# Which pressure gives GaAs (zinc blende) the longitudinal speed of sound we want

Here's the question. At what pressure does the longitudinal speed of sound of GaAs (zinc blende) reach 5.07 km/s, within 0.02 km/s? We answer it with PBEsol calculations in VASP. We can't pick any setting we like. We can run at 0, 2, 4 and 8 GPa, and only there.

First run: 0 GPa. Result: 4.90 km/s. Too low at the extreme setting. So we can drop that end and look only the other way. 2 GPa is next. The result is 5.03 km/s.

Good direction. Not enough, though. We push on to 4 GPa and get 5.13 km/s. So the search ends without a match. The target is 5.07 km/s. It sits between 2 GPa and 4 GPa. There is no setting between those two. The best we have is 2 GPa, which gives 5.03 km/s. A linear estimate puts the target at about 2.8 GPa.